Here the question is at which share of Ag replaced by Cd the formation energy of ScAgSn (P-62m) comes to -0.353 eV/atom (within 0.009 eV/atom). Calculations with PBEsol in VASP provide the answer. Runs are available at 0, 33.3, 66.7 and 100 % and at no other settings.

At 33.3 %, the starting point, the result is -0.477 eV/atom.

The value lies below the target. With only one point we cannot tell the direction, so we tried 100 % next and obtained -0.356 eV/atom. The result falls within the tolerance, so this setting is the one we keep.